Finding the biaxial strain in the (0001) plane that gives VSn2Te3Se3 (P3m1) a desired volume per atom

Using VASP with PBE+D3(BJ), we looked for the biaxial strain in the (0001) plane at which VSn2Te3Se3 (P3m1) attains a volume per atom of 25.334 Å³, accepting results within 0.040 Å³. Runs are available at -1.6, -0.8, 0, +0.8 and +1.6 % and at no other settings.

The first run, at 0 %, gives 25.660 Å³.

The value so far is too high. Since stretching a crystal usually gives it more volume, the next run moved to -0.8 %, which gave 25.485 Å³.

The linear estimate based on the last two runs is about -1.49 %. Running at -1.6 %, the nearest setting on offer, gives 25.325 Å³.

This meets the target of 25.334 Å³ within the tolerance, which concludes the search.